### Locating a prescribed formation energy within crystals of four elements

We seek, among 11 crystals of four elements, a crystal whose formation energy is -2.1125 eV/atom, to within 0.0800 eV/atom. Candidates are calculated one after another with PBE in VASP 6.6.1.

The candidates and their known mean atomic masses appear in the table.

```
candidate           mean atomic mass (u)
LuSc2AlN4 (I-4m2)                  43.49
AlInB4Sb6 (Cm)                     76.30
ScAlAg2O4 (P-6m2)                  43.96
Mn2NiCuSb2 (R3m)                   79.27
SiGe2PbS5 (Cm)                     60.09
Zn4Cd4Te7S (Cm)                   102.28
Sc2SnTe2S2 (I-4m2)                 75.42
TaCoSi2Ge2 (R3m)                   73.55
LaCr2BO6 (R32)                     34.97
Sc3GaIn2N6 (R3)                    43.19
Al4SbAsP2 (R3m)                    45.82
```

The choice is guided by a trend seen in earlier results for crystals of four elements. In these, the formation energy is mostly higher where the mean atomic mass is higher.

We begin with Mn2NiCuSb2, which gives -0.0638 eV/atom. This is too high, so a crystal with a lower mean atomic mass comes next. It is LaCr2BO6, with a mean atomic mass of 34.97 u, and it gives -2.1311 eV/atom. The result falls within the tolerance around the target. This crystal is therefore the one looked for, found after two runs.